# Finding a crystal with a chosen effective electron mass among crystals of three elements

This section searches 12 crystals of three elements for an effective electron mass of 0.383 mₑ, with a tolerance of 0.010 mₑ. The effective electron mass is calculated for each candidate in turn, with revPBE in FLEUR MaX-R8.1. Structural relaxation was done beforehand with PBEsol, a different method from that of the calculations themselves.

The candidates and their band gap, as found in earlier calculations, are as follows.

\begin{tabular}{lr}
\hline
candidate & band gap (eV) \\
\hline
Li3Cl2F (I4/mmm) & 6.45 \\
Mg2PCl (P-6m2) & 1.40 \\
In6AsP5 (P3m1) & 0.45 \\
Al2AsP (R3m) & 1.43 \\
K4BrCl3 (Im-3m) & 5.13 \\
ScInN2 (R3m) & 1.39 \\
Ca2TeS (P4/mmm) & 1.76 \\
TiSiC2 (P3m1) & 1.08 \\
CsKF2 (P4/mmm) & 5.47 \\
K4Br3Cl (Im-3m) & 4.62 \\
Ca4P2O (I4/mmm) & 1.28 \\
Mg4HfN4 (P-43m) & 2.46 \\
\hline
\end{tabular}

Earlier results for crystals of three elements show that those with a larger band gap mostly have a larger effective electron mass. This guides the choice of the next candidate.

First, In6AsP5 is calculated. Its effective electron mass is 0.045 mₑ. The value falls short of the target. Next is CsKF2, which has a larger band gap (5.47 eV), and it gives 0.491 mₑ. By a linear estimate from the last two results, the target lies near a band gap of 4.25 eV. The closest remaining candidate is K4Br3Cl (4.62 eV), which gives 0.356 mₑ. A linear estimate places the target at a band gap of about 4.79 eV. The nearest candidate still available is K4BrCl3, with 5.13 eV, and its result is 0.389 mₑ. Since the value is within the tolerance, this crystal is the answer, and no further crystals need to be checked.